Suppose we need a crystal with a surface energy of 2.522 J/m², within 0.070 J/m², and we have 12 films with (11-20) faces that contain ruthenium to choose from. The surface energy is calculated with MACE-MPA-0 in MACE, one candidate at a time.

The table below lists the mean nearest-neighbour distance of all candidates, taken from calculations done earlier.

| candidate | crystal structure | film | mean nearest-neighbour distance (Å) |
|---|---|---|---|
| CoNiRu(11-20) | P3m1 | 6.5 Å | 2.44 |
| BaRu2O6(11-20) | P-31m | 5.3 Å | 1.93 |
| RhRu(11-20) | R-3m | 6.7 Å | 2.62 |
| PdRuSi4(11-20) | R-3m | 6.1 Å | 2.43 |
| IrRu(11-20) | WC type | 9.6 Å | 2.64 |
| NiRuSi4(11-20) | R-3m | 7.7 Å | 2.34 |
| Al4CuRu(11-20) | R-3m | 8.2 Å | 2.48 |
| NiRu2(11-20) | P-3m1 | 6.6 Å | 2.52 |
| NiRu(11-20) | R-3m | 3.9 Å | 2.46 |
| TaRu(11-20) | R-3m | 8.7 Å | 2.63 |
| RuBiO3(11-20) | R3c | 11.6 Å | 2.08 |
| ZrRuN2(11-20) | R-3m | 9.9 Å | 2.10 |

Earlier work on films with (11-20) faces that contain ruthenium shows a trend that helps here, since a larger mean nearest-neighbour distance tends to come with a higher surface energy. Following this trend, we can pick the next candidate more sensibly.

1. For RhRu(11-20), the first candidate, the result is 2.646 J/m².
2. To bring the value down toward the target, we pick a crystal with a smaller mean nearest-neighbour distance, namely Al4CuRu(11-20) with 2.48 Å. It yields 1.148 J/m².
3. This is too low, so we next try a crystal with a larger mean nearest-neighbour distance: NiRu2(11-20), whose mean nearest-neighbour distance is 2.52 Å. It gives 2.543 J/m².

Since this result falls within the tolerance, we have found the crystal that matches 2.522 J/m², after three runs.